To identify a crystal with an estimated Vickers hardness of 3.64 GPa (tolerance 0.20 GPa) among 13 crystals of space group Pmm2 that contain phosphorus, PET-OMat-S calculations were run in UPET for one candidate at a time.

Values of the formation energy from earlier calculations are given for all candidates in the table that follows.

| candidate | formation energy (eV/atom) |
|---|---|
| AlGaInP3 | -0.4094 |
| In4SbP2N | -0.0244 |
| GaBAsP | -0.0767 |
| AlIn3SbAsP2 | -0.2304 |
| AlIn5P6 | -0.2924 |
| Al5GaAsP5 | -0.5664 |
| Ga4SbAs2P | -0.2816 |
| Ga6Sb5P | -0.1618 |
| AlGa3P3N | -0.4274 |
| AlBSbP | 0.0934 |
| Al4SbAs2P | -0.3993 |
| In4SbAs2P | -0.1875 |
| Al3BAsP3 | -0.3367 |

Earlier results for crystals of space group Pmm2 that contain phosphorus showed that those with a higher formation energy mostly had a lower estimated Vickers hardness. This guided the choice of candidates.

Starting with Al4SbAs2P, we obtained 5.73 GPa.

The value was above the target. A crystal with a higher formation energy, In4SbAs2P at -0.1875 eV/atom, was calculated next and yielded 3.73 GPa.

The search was concluded with In4SbAs2P, which yielded 3.73 GPa after two runs.